# Determination of the isotropic strain at which Se (P3_121) attains a prescribed shortest interatomic distance

The isotropic strain at which the shortest interatomic distance of Se (P3_121) attains 2.389 Å, to within 0.001 Å, is to be determined. For this purpose, calculations are carried out with r2SCAN using the unnamed code. The settings open to calculation are restricted to -1.02, 0, +0.66 and +4.95 %.

At 0 %, the first run yields 2.373 Å.

Because the current result is too low and stretching the lattice lengthens the bonds, the search proceeds to +4.95 %. The value found there is 2.389 Å. The deviation from the target of 2.389 Å is within the tolerance, so the search stops here, after two runs in all.